The question here is at which biaxial strain in the (001) plane the density of ScIn3 (Cu3Au type) comes to 7.399 g/cm³, to within 0.020 g/cm³. Calculations with PBEsol in VASP are used to find it. Only the following settings can be computed: -2, -1, 0, +1 and +2 %.

Our starting point is 0 %. There the result is 7.309 g/cm³.

The result is too low. Physics helps with the next choice here: stretching a crystal usually lowers its density. Following this, we move to −2 %, which gives 7.487 g/cm³.

A straight line through the last two runs reaches the target at about −1.0 %. The nearest setting available is −1 %, which gives 7.402 g/cm³.

This is within the tolerance, so the search ends here.